Selecting from crystals of space group C2/c by shear modulus

This search asks which of 11 crystals of space group C2/c has a shear modulus of 23.40 GPa, within 2.00 GPa. We calculate the shear modulus with SevenNet-0 in SevenNet, one candidate at a time. Earlier calculations give the volume per atom of each candidate, listed below.

| candidate | volume per atom (Å³) |
|---|---|
| Na3ICl2 | 26.971 |
| Li6Hf2Se7 | 21.547 |
| Ca2TeO5 | 13.269 |
| KMnS2 | 24.988 |
| Fe4B3 | 8.638 |
| Li6Hf2S7 | 18.487 |
| Ba2TeO5 | 16.655 |
| Sr2TeO5 | 14.790 |
| LaNbSe4 | 27.367 |
| MgTiO3 | 11.905 |
| CdSi2SnO6 | 13.298 |

Among crystals of space group C2/c, a larger volume per atom mostly goes with a lower shear modulus, according to earlier results. The search uses this to pick candidates. CdSi2SnO6 comes first and gives a shear modulus of 36.95 GPa. Too high, so we choose Li6Hf2S7, whose volume per atom is larger at 18.487 Å³. Its result is 24.61 GPa. That matches the target of 23.40 GPa within the tolerance, and the search ends after two runs.